**Finding the biaxial strain in the (0001) plane that gives Zr2HfN3 (P-6m2) its wanted density**

At which biaxial strain in the (0001) plane does the density of Zr2HfN3 (P-6m2) reach 9.654 g/cm³, within 0.010 g/cm³? Calculations with PBEsol in GPAW answer this. The available runs use -0.5, 0, +0.5 and +1 %, and nothing lies in between.

Starting at 0 %, we find 9.587 g/cm³. At this point the value is too low. The next run uses -0.5 %, because stretching a crystal usually lowers its density, and it gives 9.660 g/cm³.

This lies within the tolerance, so the search stops after two runs. An interpolation between the runs places exactly 9.654 g/cm³ at about -0.459 %.